**The mean nearest-neighbour distance of TaNbN2 (P-3m1) as a function of biaxial strain in the (0001) plane: locating a target value**

This protocol describes a search for the biaxial strain in the (0001) plane at which the mean nearest-neighbour distance of TaNbN2 (P-3m1) equals 2.204 Å within 0.002 Å. All runs use PET-OMAD-S in UPET 0.3.1. Keep in mind that calculations are possible at -2.4, -1.2, 0, +1.2 and +2.4 % and at no other settings.

Run 1 is made at 0 %. Result: 2.188 Å.

Known from physics: stretching a crystal usually moves its atoms apart. With the current value too low, the search moves to +1.2 % and obtains 2.196 Å.

A straight line through the two latest points gives about +2.4 %. We run the nearest available setting, +2.4 %, and get 2.204 Å.

The result is within the tolerance, which completes the search. In total we made three runs.